The aim here is to find the pressure at which Na2HgO2 (I4/mmm) has a density of 6.809 g/cm³, within 0.040 g/cm³. The density was calculated with PET-OMAD-S in UPET 0.3.1. Runs could be performed only at 0, 2.5, 5 and 7.5 GPa.

We started at 0 GPa, which gives 5.991 g/cm³. At this point the value is too low. It is known that pressure raises the density. Following this, we chose 5 GPa, which gives 6.579 g/cm³. Fitting a straight line to the last two points gives an estimate of about 7.0 GPa. The next run is at the nearest available setting, 7.5 GPa, and gives 6.811 g/cm³. The run at 7.5 GPa gives 6.811 g/cm³, which is close enough to 6.809 g/cm³. This took three runs in all.